The search described below seeks the pressure at which Zn3As2 (Pn-3m) has a volume per atom of 19.55 Å³, within 0.07 Å³, with every run done with PET-OMAD-S in UPET 0.3.1. Runs are available at 0, 1.5, 3 and 6 GPa and at no other settings, which means the setting in question can only be one of these.

The first run, at 0 GPa, gives 19.96 Å³. It is known that pressure lowers the volume per atom. With the current value too high, this pointed the search toward 1.5 GPa, and the run there gave 19.56 Å³. This lies within the tolerance, so the search ends here after two runs.